This section determines the pressure at which the lattice parameter c of N2O (Pnma) reaches 5.23 Å, within 0.02 Å, using HSE06+D3 calculations in VASP. Calculations are available only at the settings 0, 1, 2 and 4 GPa.

The first run, at 0 GPa, gives 5.47 Å. It is known that pressure usually shortens the lattice parameters. As the result so far is too high, the search moves to 2 GPa, where the value is 5.22 Å. The target of 5.23 Å is thereby met within the tolerance, and the search ends after two runs. Between the calculated points, the exact target of 5.23 Å corresponds to roughly 1.92 GPa.